# Picking a crystal from crystals that contain oxygen to match a set effective electron mass

Here I look among 13 crystals that contain oxygen for one with an effective electron mass of 0.75 mₑ within 0.06 mₑ, calculating each candidate in turn with vdW-DF-cx in SIESTA.

The table below shows the band gap for every candidate, taken from earlier calculations.

```
candidate           band gap (eV)
ScAgO2 (P6_3/mmc)             2.1
ZrSnPb2O6 (I4mm)              2.4
La3YI4O4 (I4mm)               3.3
Si2SnO6 (C222)                3.1
RbLaMgMoO6 (F-43m)            1.9
LiNbO2 (P6_3/mmc)             1.7
BaSrTi2O6 (Pmm2)              1.8
NbBiO4 (Cmmm)                 1.5
TiGe2O6 (C222)                3.8
H2SO3 (P1)                    5.1
MgZn2O3 (Imm2)                1.6
BaTiO3 (P4mm)                 1.8
LiNbSe2O7 (Cmcm)              2.3
```

In earlier results for crystals that contain oxygen, the effective electron mass is mostly larger when the band gap is larger. This tells me which candidate to try.

I begin with H2SO3 and get an effective electron mass of 1.59 mₑ. The result is above the target. Next I try La3YI4O4, whose band gap is smaller (3.3 eV), and obtain 0.92 mₑ. A straight line through the last two results puts the target at a band gap of about 2.8 eV. Of the crystals left, Si2SnO6 comes nearest (3.1 eV), and it gives 0.78 mₑ. The result is within the tolerance, so this is the crystal I wanted.